This memo tracks a search on Ta4VN5 (P-6m2). The biaxial strain in the (0001) plane is varied until the strain normal to the plane is -0.30 % within 0.06 %. All runs use PBEsol in VASP. The run grid is fixed at -1.6, -0.8, +0.8 and +1.6 %. Points between these settings cannot be run.

Run 1 at +1.6 % gives -0.55 %. The value so far is too low. Since a crystal that is stretched in a plane usually gets thinner across it, the next setting is -0.8 %. It gives 0.30 %.

A straight line through the last two runs reaches the target at about +0.89 %. The nearest available setting is +0.8 %. It gives -0.28 %. This falls within the tolerance, and the search is done.